Selecting from crystals that contain germanium by mean nearest-neighbour distance

This workflow searches 11 crystals that contain germanium for one whose mean nearest-neighbour distance equals 2.113 Å to within 0.020 Å, calculating candidates one after another with GFN1-xTB in tblite.

The mean atomic mass of every candidate is already known and is listed in the table below.

\begin{tabular}{lr}
\hline
candidate & mean atomic mass (u) \\
\hline
Si4Ge2PbC3 (P3m1) & 50 \\
SiGe11 (Cm) & 69 \\
Si3Ge (Pm) & 39 \\
Si4Ge5Sn2C (Cm) & 60 \\
Si8GeSnC10 (C222) & 27 \\
Si3Ge4Sn (I2\_12\_12\_1) & 62 \\
Si3Ge2C5 (P3m1) & 29 \\
Ti4GeC3 (P-43m) & 38 \\
Si5GeSn2 (Cmm2) & 56 \\
Si4Ge3C (Pm) & 43 \\
Si4Ge3Sn (Cm) & 56 \\
\hline
\end{tabular}

The choice is guided by earlier results for crystals that contain germanium, where the mean nearest-neighbour distance is mostly larger when the mean atomic mass is higher.

Beginning with Si3Ge2C5, the workflow obtains a mean nearest-neighbour distance of 1.955 Å.

This is too low, so the next candidate should have a higher mean atomic mass. The choice is Si3Ge, whose mean atomic mass is 39 u, and it gives 2.431 Å.

With the last result too high, Ti4GeC3 is chosen next for its lower mean atomic mass of 38 u. Its calculation gives 2.101 Å.

This crystal is therefore the one the search was looking for, and the search ends after three runs.